Our question is at what pressure the density of NiPdPt2Si4 (Pm) reaches 9.94 g/cm³, allowing a tolerance of 0.02 g/cm³. To answer it, we run calculations with r2SCAN in VASP. Only 0, 2, 4 and 8 GPa are available as settings for the runs, and any answer must be chosen from among them.

We begin with a first run at 0 GPa, which gives 9.72 g/cm³. With a value that is too low, we can use what physics tells us to pick the next setting. In this case pressure raises the density, which points toward 2 GPa, and that setting gives 9.83 g/cm³. From a linear estimate based on the latest two runs, the target should be reached at about 4.0 GPa. We choose 4 GPa as the nearest setting and obtain 9.93 g/cm³. That result is close enough to the target, 9.94 g/cm³, and the search ends after three runs.

It helps to see the runs side by side, so the table that follows collects them in the order we ran them.

```
pressure (GPa),density (g/cm³)
0,9.72
2,9.83
4,9.93
```